Finding a target electron affinity among films with (110) faces

This search goes through 13 films with (110) faces until one reaches an electron affinity of 4.43 eV within 0.10 eV. Calculations use PBEsol in VASP, one candidate at a time. Earlier calculations give the following values of band gap for the candidates.

```
candidate     crystal structure             film  band gap (eV)
Sn(110)                 diamond  9.3 Å, H-capped            0.5
PtI2(110)                P2_1/c           10.3 Å            0.6
WSiO4(110)               I4_1md            6.5 Å            0.3
Si3Ge2(110)                C2/m  7.7 Å, H-capped            1.4
Si3Ge(110)                 Cmcm  6.3 Å, H-capped            1.3
HfSiO4(110)            I4_1/amd            4.7 Å            4.0
GaN(110)            zinc blende            8.0 Å            1.5
Sc4AlN5(110)               I4/m            4.9 Å            1.4
NaBr(110)             rock salt           12.6 Å            3.6
Ti2N2O(110)              Cmc2_1           20.5 Å            2.1
SiGe2Sn(110)              I-42d  6.2 Å, H-capped            1.3
ZnSe(110)           zinc blende            6.1 Å            1.9
Ba2PtH6(110)               Cmce           10.9 Å            2.0
```

Among films with (110) faces, a larger band gap has mostly gone with a smaller electron affinity in earlier results. The search uses this to pick candidates.

For Si3Ge2(110), the first candidate, the calculated electron affinity is 3.38 eV. That is too low, so a crystal with a smaller band gap comes next: WSiO4(110), with a band gap of 0.3 eV. It gives 4.48 eV. WSiO4(110) meets the target of 4.43 eV with 4.48 eV, after two runs.